Calculations with MACE-MPA-0 in MACE were run one candidate at a time to find which of 12 barium-doped crystals that contain oxygen gives a change in volume per atom of 1.062 % within 0.100 %. From earlier calculations, the distance to the site's neighbours was available for every candidate:

| candidate | crystal structure | defect | mean distance to neighbours (Å) |
|---|---|---|---|
| SrHfO3 | Imma | Ba-doped, cell of 30 atoms | 2.79 |
| Sr2HfO4 | Pbam | Ba-doped, cell of 28 atoms | 2.70 |
| La2O3 | P-3m1 | Ba-doped, cell of 30 atoms | 2.76 |
| SrCaO4 | C2 | Ba-doped, cell of 54 atoms | 2.69 |
| La4Y2O9 | P3m1 | Ba-doped, cell of 45 atoms | 2.58 |
| LiTaO3 | R3c | Ba-doped, cell of 40 atoms | 2.51 |
| Sr2ZrTiO6 | I4/m | Ba-doped, cell of 30 atoms | 2.91 |
| TiSnPb2O6 | P4mm | Ba-doped, cell of 40 atoms | 2.80 |
| Y3ScO6 | R3 | Ba-doped, cell of 30 atoms | 2.71 |
| LaYScAlO6 | R3 | Ba-doped, cell of 40 atoms | 2.56 |
| LaCrO3 | R-3c | Ba-doped, cell of 40 atoms | 2.80 |
| LaYAl2O6 | R32 | Ba-doped, cell of 40 atoms | 2.60 |

Previous results for barium-doped crystals that contain oxygen had shown that a larger distance to the site's neighbours was mostly accompanied by a smaller change in volume per atom, and the next pick was based on this. The initial candidate, Ba-doped TiSnPb2O6, yielded a change in volume per atom of 0.404 %. With the result too low, the search moved to a smaller distance to the site's neighbours: Ba-doped La2O3 (2.76 Å), which gave 2.880 %. The last two results, joined by a straight line, indicated a distance to the site's neighbours of roughly 2.79 Å. The next candidate was Ba-doped SrHfO3 (2.79 Å), giving 1.100 %. The requirement was met, and no further crystals were examined.